## Pressure and the minimum direct gap of PbTiO3 (cubic perovskite)

For PbTiO3 (cubic perovskite), we look for the pressure at which the minimum direct gap equals 2.694 eV within a tolerance of 0.004 eV. The answer is found by running HSE06 calculations in the unnamed plane-wave code at several settings. The calculations start from crystal structures that had previously been relaxed with PBEsol. Calculations in this data set can be run only at 0, 2.5, 5, 7.5 and 10 GPa, and no intermediate settings are available.

At 0 GPa, the starting point, the calculation yields 2.712 eV. The search began at one end of the settings, where the result turned out too high. Only one direction was left open after that, and the following run, at 2.5 GPa, gave 2.691 eV.

The result falls within the tolerance around the target 2.694 eV, which ended the search after two runs. By interpolation between the calculated points, the value would be exactly 2.694 eV at about 2.14 GPa.